Step by step: screening crystals that contain tellurium for their band gap

We want to find, among 12 crystals that contain tellurium, a crystal with a band gap of 1.37 eV, allowing 0.09 eV either way. The band gap is calculated for one candidate after another with mBJ in VASP. Before these calculations, the crystal structures had been relaxed with a different method, r2SCAN.

Each candidate's mean atomic mass is known in advance and appears in the table.

```
candidate     structure  mean atomic mass (u)
Li2AlInTe4          I-4                  83.3
Mg5Hg2Te6Se        Imm2                  97.7
AlInAg2Te4          I-4                 108.5
MgZn4CdTe6           Cm                  97.0
Sn2TeS3              C2                  76.9
ZrTeH2O6            R-3                  31.7
InBi3Te5Se           Cm                 145.9
Bi3SbTe5Se           Cm                 146.6
GaBiTeS2           Imm2                  94.1
Sn2Sb2Te3S2          Cm                 103.1
ReTeS             F-43m                 115.3
GeSnSb2Te4Se         Cm                 113.8
```

A useful pattern from earlier results: among crystals that contain tellurium, a higher mean atomic mass mostly comes with a smaller band gap. We will use this as a guide.

To begin, we take GeSnSb2Te4Se, which gives 0.00 eV. Too low. The next candidate should have a lower mean atomic mass, so we take Sn2TeS3, at 76.9 u, and get 2.09 eV. A linear estimate from the last two results suggests a mean atomic mass of about 89.6 u. Among the crystals still left, GaBiTeS2 is nearest, at 94.1 u. Its result is 1.55 eV. From a linear estimate through the last two points, the target lay near a mean atomic mass of 99.8 u. The nearest candidate left was Mg5Hg2Te6Se, with 97.7 u. Its result was 1.93 eV. The result for Mg5Hg2Te6Se moved away from the target, against the rule of thumb. So the mean atomic mass is not all that counts, and we go on with the search. To bring the value down toward the target, we try AlInAg2Te4, with a higher mean atomic mass of 108.5 u. The result is 1.39 eV. The search ends with AlInAg2Te4, at 1.39 eV. That meets the target, and it needed five runs.